Task: among 11 crystals that contain sodium, find one with a Debye temperature of 306.73 K ± 10.00 K. Candidates are calculated one by one with PBE in SIESTA.

Known mean atomic masses of the candidates:

| candidate | mean atomic mass (u) |
|---|---|
| NaLiTa2O4 (P-3m1) | 57 |
| NaPF6 (Fm-3m) | 21 |
| Na4SeSO8 (F222) | 24 |
| Na3SbSe4 (I-43m) | 63 |
| NaLuO2 (I4_1/amd) | 57 |
| NaZn2TlF6 (Pmm2) | 47 |
| NaHgP (P4/nmm) | 85 |
| Na4PtRuSb4 (C2/m) | 88 |
| NaLiS (P6_3/mmc) | 21 |
| Na2Sn2O3 (R-3m) | 47 |
| Na4H3F (Pm-3m) | 14 |

The selection was guided by earlier results for crystals that contain sodium, according to which those with a higher mean atomic mass mostly have a lower Debye temperature.

1. For Na4H3F, taken first, the Debye temperature is found to be 486.31 K.
2. Above target, hence a candidate with a higher mean atomic mass: NaZn2TlF6 (mean atomic mass 47 u) gives 311.83 K.

With this result the search ends, since this crystal is the one being looked for.